**Finding the volume per atom that gives ZrC (CsCl type) the pressure we want**

We run VASP with r2SCAN on ZrC (CsCl type) and change the volume per atom until the pressure lands on −7.5 GPa, within 1.0 GPa. Here the calculations cover 11.903, 12.385, 12.399, 12.647, 12.895 and 13.267 Å³ and no other settings.

We start at 11.903 Å³ and get 9.0 GPa. Right now we are too high. Here the physics helps: a smaller volume means a higher pressure. That points us to 12.385 Å³, which gives 0.2 GPa. A straight line through our last two results says about 12.807 Å³. We pick 12.895 Å³, the setting nearest to it, and get −7.3 GPa. We now hit −7.5 GPa within the tolerance, which finishes the search after three runs.